The task is to find the share of P replaced by As at which GaP (zinc blende) has a Young's modulus of 103.39 GPa. A deviation of 1.00 GPa is allowed. Each run is a calculation with PET-OMAD-S, done in UPET 0.3.1. A calculation is possible at 0, 25, 50, 75 and 100 %, but at no other setting.

At 0 %, the first calculation gives 113.08 GPa.
Since the first run sits at the end of the range and gives a value that is too high, only one direction is open. We try 50 %. This gives 102.96 GPa.
This value is close enough to the target of 103.39 GPa. The search stops here.
For exactly 103.39 GPa, interpolation between the runs gives about 47.9 %.